## A linear thermal expansion coefficient at 300 K target and a screen of crystals that contain tin

Here the task is to pick, out of 12 crystals that contain tin, one whose linear thermal expansion coefficient at 300 K is 3.07 ×10⁻⁶/K, within 0.50 ×10⁻⁶/K. Each candidate is run separately with PBEsol in Quantum ESPRESSO. Earlier calculations give the Debye temperature of every candidate, listed below.

```
candidate     structure  elastic Debye temperature (K)
Nb6IrSn            Pm-3                          368.0
Sn3PbO8            Immm                          446.9
LiInSn     half-Heusler                          236.3
Sc3SnB            Pm-3m                          491.7
Si7Sn             P-4m2                          498.0
Zr3Sn             Pm-3n                          288.6
MgNi2Sn         Heusler                          363.1
SnC         zinc blende                          471.6
CdSnF6              R-3                          232.6
Si3SnO8            Cmmm                          890.5
SnSb          rock salt                          220.0
Mg4GeSn          P4/mmm                          359.5
```

For crystals that contain tin, earlier results suggest that a higher Debye temperature usually comes with a smaller linear thermal expansion coefficient at 300 K, so the choice follows that trend.

For SnSb, the first candidate, the calculation gives 16.55 ×10⁻⁶/K. With the last result too high, Si7Sn follows (Debye temperature 498.0 K, which is higher), and it gives 2.91 ×10⁻⁶/K. It falls within the tolerance, so the crystal has been found.